**Searching among crystals of space group C2 for a chosen minimum direct gap**

Among 10 crystals of space group C2, the aim is to find one with a minimum direct gap of 3.26 eV, within 0.10 eV. The minimum direct gap is calculated with PBE in CP2K, one candidate at a time. The starting point is the formation energy of each candidate, taken from earlier calculations. The table lists them.

| candidate | formation energy (eV/atom) |
|---|---|
| SrHfAl6O12 | −2.9492 |
| Si3TeO8 | −2.1573 |
| Al2Cu2TeSe3 | −0.5339 |
| Al2Au2TeSe3 | −0.4278 |
| Nb2ZnCdO7 | −2.1205 |
| Al2Ag2TeSe3 | −0.5476 |
| Zn6TeSe3S2 | −0.7258 |
| Ag6TeSCl2 | −0.1993 |
| ScGaN2 | −0.9585 |
| LaScTa2O8 | −3.1830 |

Earlier results for crystals of space group C2 show that the formation energy and the minimum direct gap mostly move in opposite directions. This trend guides the choice of candidates.

The first candidate is ScGaN2. Its minimum direct gap comes out as 1.80 eV.

Since the result is too low, a candidate with a lower formation energy is chosen. Si3TeO8 has a formation energy of −2.1573 eV/atom and gives 3.44 eV.

A linear estimate based on the two most recent results suggests a formation energy of about −2.0257 eV/atom. The nearest remaining crystal is Nb2ZnCdO7, whose formation energy is −2.1205 eV/atom. It gives 3.24 eV.

With this result the sought crystal is found. The search is complete.